Setting the lattice parameter c of O (C2/m) through the pressure

The question is at which pressure the lattice parameter c of O (C2/m) reaches 3.931 Å, within 0.010 Å. It is answered by calculations with r2SCAN+D3(BJ) in VASP. At settings other than 0, 1.5, 3, 4.5 and 6 GPa, no runs could be done.

The calculation at 0 GPa serves as a starting point and gives 4.104 Å.

The current result is too high, and pressure usually shortens the lattice parameters. This fixes the side on which the next setting is chosen. At 3 GPa the calculation gives 3.934 Å.

This lies within the tolerance, and the search ends after two runs.